**Na4AgBr2Cl3 (Immm): share of Na replaced by Li needed for a chosen volume per atom**

The question is at which share of Na replaced by Li the volume per atom of Na4AgBr2Cl3 (Immm) comes to 22.05 Å³, within 0.20 Å³. It is settled by PBEsol calculations run in the unnamed code. We can run at 0, 25, 50, 75 and 100 %, nothing in between.

First run at 100 % gives 18.69 Å³.
75 % comes next, because the first run, made at an extreme setting, gave too low a value and left settings on one side only. Result: 19.97 Å³.
A linear estimate from the last two runs points to about 34 %. The closest available setting, 25 %, gives 21.92 Å³.
Close enough to 22.05 Å³, and the search stops here.